The aim of this search is the biaxial strain in the (100) plane that brings the band gap of SrTaNO2 (I4/mcm) to 1.844 eV within 0.010 eV. All runs use HSE06+D3(BJ) in the unnamed plane-wave code. The starting point was a set of structures relaxed earlier with PBEsol. For this question I am limited to the settings 0, +1.5, +3 and +4.5 %, and I cannot place runs between them.

My first calculation was at 0 %. The result is 2.084 eV. Since the first value, taken at one end of the available settings, was too high, the remaining candidates all lie on a single side. Next comes +1.5 %, and it gives 2.078 eV.

The direction was right, but the step was too short. The next run, further on at +4.5 %, gives 1.850 eV. This result lies within the tolerance, and I ended the search at this point.

Below is the full list of my runs up to this point, given in the order I ran them.

| strain (%) | band gap (eV) |
|---|---|
| 0 | 2.084 |
| 1.5 | 2.078 |
| 4.5 | 1.850 |